Among 13 films that contain arsenic, the one with an ionisation energy of 5.071 eV, within 0.020 eV, is sought. The ionisation energy is calculated for one candidate at a time, with PBE in VASP. A separate method, PBEsol, was used earlier to relax the structures. For each candidate, band gap has already been calculated. The results are given in the table.

```
candidate         crystal structure                    film  band gap (eV)
GaIn2As3(100)                 I-4m2                   4.2 Å          1.146
GaAlAs2(11-20)                  R3m                   4.0 Å          1.692
GaInAs2(11-20)                 P3m1                  10.3 Å          0.960
AlGa4As3P2(100)               I-4m2                   5.9 Å          0.222
Al2B3AsN6(11-20)                  –  8 Å, As at the surface          2.621
AlB2Sb2As(11-20)               P3m1                   7.6 Å          0.405
Al2BAs3(11-20)                 P3m1                   3.8 Å          1.521
AlInAsP(11-20)                  R3m                  16.3 Å          0.910
Ca3In2As4(001)                 Pnnm                   8.7 Å          0.438
AlIn2As3(11-20)                P3m1                   8.4 Å          1.156
BeGeAs2(11-20)                 P3m1                   7.6 Å          0.701
BAs(110)                zinc blende                  21.9 Å          0.246
Al2B3As5(11-20)                 R3m                   7.2 Å          0.590
```

The choice is guided by earlier results for films that contain arsenic. In these, a larger band gap mostly went with a higher ionisation energy.

The first choice is AlB2Sb2As(11-20), with a result of 4.839 eV.

Too low a value is found. Next comes BeGeAs2(11-20), whose band gap is larger, at 0.701 eV. The result is 5.196 eV.

A linear estimate points to a band gap of about 0.597 eV. Among the remaining crystals, Al2B3As5(11-20) is closest (0.590 eV). For it, 5.072 eV is found.

This crystal is accordingly the one looked for, and no further crystals are examined.